A search among crystals of space group Pm-3m for a given heat capacity at 300 K

We look among 10 crystals of space group Pm-3m for one with a heat capacity at 300 K of 19 J/(K·mol of atoms), within 1 J/(K·mol of atoms). The heat capacity at 300 K is calculated for one candidate at a time, with PBEsol in VASP 6.6.1. The table lists the volume per atom of each candidate, taken from earlier calculations.

```json
[
  {"candidate": "ScRh3B", "volume per atom (Å³)": 13.504},
  {"candidate": "Sc4SN3", "volume per atom (Å³)": 12.675},
  {"candidate": "Zr4C3N", "volume per atom (Å³)": 12.509},
  {"candidate": "ZnNi3C", "volume per atom (Å³)": 10.316},
  {"candidate": "LaRh3B", "volume per atom (Å³)": 15.070},
  {"candidate": "YRh3B", "volume per atom (Å³)": 14.287},
  {"candidate": "Mg8GePb3", "volume per atom (Å³)": 25.180},
  {"candidate": "Lu3TiH8", "volume per atom (Å³)": 9.293},
  {"candidate": "Ca3PbTe4", "volume per atom (Å³)": 32.051},
  {"candidate": "LaSc3P4", "volume per atom (Å³)": 20.488}
]
```

In earlier results for crystals of space group Pm-3m, a higher heat capacity at 300 K mostly comes with a larger volume per atom. Candidates are chosen with this in mind.

First, Mg8GePb3: the heat capacity at 300 K is 24 J/(K·mol of atoms). Since the value is too high, we try LaRh3B. Its volume per atom of 15.070 Å³ is smaller. The result is 23 J/(K·mol of atoms). Too high, so a crystal with a smaller volume per atom is tried: Lu3TiH8, at 9.293 Å³, which gives 10 J/(K·mol of atoms). The last two results suggest, by a linear estimate, a volume per atom of about 13.292 Å³. ScRh3B is closest among those left, at 13.504 Å³. It yields 22 J/(K·mol of atoms). A straight line through the last two results puts the target at a volume per atom of about 12.451 Å³. Of the remaining candidates, Zr4C3N comes nearest, at 12.509 Å³. It gives 19 J/(K·mol of atoms). The tolerance is met. The search is complete after five runs.